To find which of 11 crystals of space group C2 reaches a density of 8.551 g/cm³ (within 0.300 g/cm³), I ran PBEsol in VASP 6.6.1 on one candidate after another. The mean atomic mass is already known for every candidate, as listed below.

| candidate | mean atomic mass (u) |
|---|---|
| KLiTa2O6 | 50.39 |
| KCrAs2S7 | 42.31 |
| Ta2Pb3O8 | 85.50 |
| Zn2Sn2SbAs3 | 89.34 |
| HfSiO4 | 45.10 |
| In5Sn | 115.47 |
| Ti2CuW3 | 118.47 |
| Ge7Pb5 | 128.70 |
| NaLi3H8N4 | 6.74 |
| Al2Ga2SbAsP2 | 56.51 |
| ZrHfMo2N4 | 64.71 |

Earlier results for crystals of space group C2 suggest that the density is mostly higher when the mean atomic mass is higher. That guided my choice.

I began with Al2Ga2SbAsP2. Its density comes out at 4.111 g/cm³. The value is too low, so In5Sn is tried next for its higher mean atomic mass of 115.47 u. It gives 7.429 g/cm³. To bring the value up, Ge7Pb5 is chosen for its higher mean atomic mass (128.70 u). Result: 8.507 g/cm³. So this is the crystal I was looking for.